Our goal is a density of states near the Fermi level of 0.362 states/eV per atom, within 0.007 states/eV per atom, among 10 crystals of the NiAs type. We compute the density of states near the Fermi level of one candidate after another with rev-vdW-DF2 in VASP 6.6.1. PBEsol supplies the relaxed structures on which these calculations rest. Our starting point is the mean atomic mass of each candidate, listed below.

```
candidate  mean atomic mass (u)
InGe                         94
ZrN                          53
TiSe                         63
TaGe                        127
MoAs                         85
SiGe                         50
NbN                          53
MoN                          55
MoP                          63
MoC                          54
```

Among crystals of the NiAs type, a higher mean atomic mass mostly goes with a higher density of states near the Fermi level, according to earlier results. This guides our next pick.

1. We begin the search with MoP and obtain 0.428 states/eV per atom.
2. Since the value lies above the target, we move to a lower mean atomic mass and take SiGe, at 50 u. It yields 0.344 states/eV per atom.
3. We need a higher value, so we choose MoC, with a higher mean atomic mass of 54 u. Its result is 0.378 states/eV per atom.
4. We need a lower value, so we choose ZrN, with a lower mean atomic mass of 53 u. Its result is 0.365 states/eV per atom.

That value matches the target, 0.362 states/eV per atom, and the search ends after four runs.